The question is at which strain along [0001] under uniaxial stress the band gap of Zn5Se2S3 (R3m) reaches 3.04 eV, within 0.01 eV. I answered it with mBJ calculations in VASP. Before these calculations, the structures had been relaxed with a different method, r2SCAN. The settings available are -2.25, -1.5, -0.75 and 0 %. No other values can be run.

A first calculation at 0 % comes out at 2.96 eV.

Too low on the first try, and that try was already at one end of the range. So the remaining candidates all lie on one side, and the next run uses −0.75 %, giving 3.00 eV.

The linear estimate through the last two runs is about −1.50 %. Running the nearest setting, −1.5 %, gives 3.04 eV.

That meets the target within the tolerance, and the search ends here.